# Adjusting the strain along [010] under uniaxial stress to set the minimum direct gap of Ge3SnSe3S (Pm)

Calculations at the rev-vdW-DF2 level in VASP were used to locate the strain along [010] under uniaxial stress at which Ge3SnSe3S (Pm) attains a minimum direct gap of 0.839 eV, to within 0.006 eV. Runs can be carried out only at 0, +1.2, +2.4 and +3.6 %, with no intermediate settings.

At +3.6 %, the initial run returns 0.742 eV. With the first run placed at one end of the range of settings and its result too low, all remaining candidates lie on a single side. Among them, +1.2 % comes next, and it gives 0.840 eV.

The result lies close enough to 0.839 eV to fall within the tolerance, and no further runs are needed. An exact value of 0.839 eV would correspond, by interpolation, to about +1.22 %.